How to tune the density of Ga2O3 (C2/m) through the biaxial strain in the (010) plane

We look for the biaxial strain in the (010) plane at which Ga2O3 (C2/m) has a density of 5.67 g/cm³. A result within 0.02 g/cm³ of this counts as a match. All runs use HSE06 in the unnamed code. Before we look for an answer, keep in mind that calculations can only be run at a fixed set of settings, namely -1.5, 0, +1.5 and +3 %.

To start, we run the calculation at 0 %. It gives 5.91 g/cm³. Let us use what we know from physics. The current value is too high, and stretching a crystal usually lowers its density. That points us toward +3 %, and the calculation gives 5.66 g/cm³. This is within the tolerance, so we stop. In total the search needed two runs. Interpolating between our results, we find that the value would be exactly 5.67 g/cm³ at about +2.88 %.